Using LDA in the unnamed plane-wave code, we look for the share of Cd replaced by Mg that brings the lattice parameter b of Cd3Hg2Te3S2 (Cm) to 4.3520 Å, within 0.0006 Å. Runs are available at 0, 33.3, 66.7 and 100 % and at no other setting, so the answer must be one of these.

We start with 100 % and obtain 4.3401 Å.
Our first choice is the setting at one end of the range, and the result is too low. Only one side is left to search. We continue with 66.7 %, which gives 4.3504 Å.
The direction is right and the step too short, so we continue to 33.3 % and obtain 4.3518 Å.
The result matches 4.3520 Å within the tolerance, which ends the search.